We have 10 crystals of space group P3m1. We want one with a volume per atom of 31.41 Å³, give or take 0.70 Å³. Each candidate is calculated separately with PBE in VASP. We do know the mean atomic mass of every candidate. The table lists it:

<table>
<tr><th>candidate</th><th>mean atomic mass (u)</th></tr>
<tr><td>Al3BN2</td><td>20.0</td></tr>
<tr><td>AlIn3N2</td><td>66.6</td></tr>
<tr><td>Be2S5</td><td>25.5</td></tr>
<tr><td>Ga3PN2</td><td>44.7</td></tr>
<tr><td>Be5GeN2</td><td>18.2</td></tr>
<tr><td>CrSiS</td><td>37.4</td></tr>
<tr><td>ZnBe3Se</td><td>34.3</td></tr>
<tr><td>AlB3P4</td><td>22.9</td></tr>
<tr><td>SiP5</td><td>30.5</td></tr>
<tr><td>In3SbAs2</td><td>102.7</td></tr>
</table>

We can lean on earlier results for crystals of space group P3m1. In those, the volume per atom is mostly larger where the mean atomic mass is higher. So we pick candidates with that in mind. First up is CrSiS, which gives 13.32 Å³. We fell short. So we pick In3SbAs2, which has a higher mean atomic mass of 102.7 u. The result is 31.88 Å³. This meets 31.41 Å³ within the tolerance. So the search has found its crystal.